**Target band gap for MgScGaSnN4 (Pm) through adjustment of the biaxial strain in the (100) plane**

We want to find the biaxial strain in the (100) plane at which MgScGaSnN4 (Pm) has a band gap of 1.18 eV, give or take 0.01 eV. The runs use PBEsol in the unnamed plane-wave code. We can run the calculation at 0, +1.2, +2.4 and +3.6 %, and at no other setting.

We start at 0 % and obtain 1.23 eV. Because the first run already sat at the end of the range and came out too high, every remaining setting lies on one side of it. We therefore continued with +2.4 % and obtained 1.12 eV. A linear estimate from the last two runs puts the target near +1.1 %. We run at +1.2 %, the closest setting available, and get 1.18 eV. The result lies within the tolerance, which completes the search after three runs.

The table below lists all of the runs described above, in the order in which they were made.

| strain (%) | band gap (eV) |
|---|---|
| 0 | 1.23 |
| 2.4 | 1.12 |
| 1.2 | 1.18 |